Which of these 9 crystals of space group Pn-3m reaches a maximum zone-centre phonon frequency without LO shift of 206.42 cm⁻¹ within 20.00 cm⁻¹? Running them in turn with PET-OMat-S in UPET 0.3.1. Earlier calculations give the mean nearest-neighbour distance of each candidate. They are listed below.

| candidate | mean nearest-neighbour distance (Å) |
|---|---|
| Cu3Sb2 | 2.5794 |
| Ag2O | 2.0835 |
| Hg3As2 | 2.8449 |
| Hg2O | 2.2893 |
| Cu2O | 1.8545 |
| Cd3Sb2 | 2.9703 |
| In2O | 2.2309 |
| Na2O | 2.1892 |
| Li2O | 1.8094 |

Earlier results on crystals of space group Pn-3m: as the mean nearest-neighbour distance rises, the maximum zone-centre phonon frequency without LO shift mostly falls. A larger mean nearest-neighbour distance usually means a lower maximum zone-centre phonon frequency without LO shift. This guides which candidate to try. Started with In2O. Got 250.26 cm⁻¹. The value is too high. With a larger mean nearest-neighbour distance of 2.2893 Å, Hg2O is next and gives 314.77 cm⁻¹. Hg2O breaks the trend. Cannot rely on mean nearest-neighbour distance alone. Search goes on. Over target, so larger mean nearest-neighbour distance next. Candidate Cu3Sb2, mean nearest-neighbour distance 2.5794 Å. Result: 206.59 cm⁻¹. The crystal we looked for is found. The search ends.